Finding a target band gap among crystals that contain sulfur

To find which of 11 crystals that contain sulfur reaches a band gap of 1.106 eV within 0.030 eV, the band gap is calculated for one candidate after another with PW91 in GPAW 26.7.0. All calculations start from structures previously relaxed with PBE.

The mean atomic mass of each candidate is already known and is listed below.

```
candidate    structure  mean atomic mass (u)
ZrTiS4              Pc                    45
ZrTiS4          P2_1/m                    45
Mn2TeS             R3m                    67
Cd2TeS              Cm                    96
Zn2Hg2SeS3        P3m1                    88
Au2Ge2S5         P-3m1                    78
Pt2Pb3SeS4          Cm                   122
Ta3SnS6       P6_3/mcm                    85
VGaSb4S10           Cm                    58
Sn2SeS3           R-3m                    69
Mg3Zn2Be3S8       C2/m                    30
```

Trend from earlier results, limited to crystals that contain sulfur: higher mean atomic mass, mostly smaller band gap. Candidates are picked accordingly.

1. First calculated: Pt2Pb3SeS4, at 0.000 eV.
2. Since the value is below the target, a candidate with a lower mean atomic mass follows: ZrTiS4 (Pc), at 45 u. Result: 0.556 eV.
3. To bring the value up, Mg3Zn2Be3S8 is taken next, with a lower mean atomic mass of 30 u. It gives 1.090 eV.

This is the crystal that was looked for, after three runs.